# Locating the number of layers at which BN (P-6m2) attains a given band gap

The aim was to find the number of layers for which BN (P-6m2) has a band gap of 5.06 eV, to a tolerance of 0.02 eV. Calculations were carried out with r2SCAN in GPAW 26.7.0. The structures were not relaxed in this step but had already been optimised with rev-vdW-DF2. Runs are available at 1, 2, 3 and 4 layers and at no other settings.

We began at 1 layer, which yielded 5.25 eV. An extreme setting was used for the first run, and its value exceeded the target. The remaining candidates therefore all lay to one side of it. Moving to 2 layers gave 5.05 eV. The result is within the tolerance, and no further runs were needed. In total the search took two runs.